This search covers 9 crystals that contain magnesium. The target Young's modulus is 66.0 GPa, with a tolerance of 2.0 GPa. One candidate at a time is calculated with PET-MAD-S 1.6, using UPET 0.3.1. The volume per atom of every candidate is known from earlier calculations. It is shown below.

| candidate | structure | volume per atom (Å³) |
|---|---|---|
| Mg5Cd3S8 | P3m1 | 23.690 |
| Ba2MgWSe6 | Fm-3m | 26.533 |
| Mg2Zn3SeS4 | R3m | 21.464 |
| Y4Mg2Ge3Sb | Amm2 | 23.349 |
| Mg3Hg2S5 | I-4m2 | 24.038 |
| MgSnN2 | R3m | 14.109 |
| Mg2Cu5 | I4/mmm | 13.533 |
| Mg4AlSb | R-3m | 24.974 |
| MgSn2As2 | R-3m | 24.197 |

Earlier results for crystals that contain magnesium help here. In them, volume per atom and Young's modulus mostly move in opposite directions. The choice of candidate follows from this. The first crystal tried is MgSnN2. The result is 164.5 GPa. Since the result is too high, the next candidate has a larger volume per atom. It is Ba2MgWSe6, whose volume per atom is 26.533 Å³. The calculation gives 65.7 GPa. This value is close enough to 66.0 GPa. The search is complete after two runs.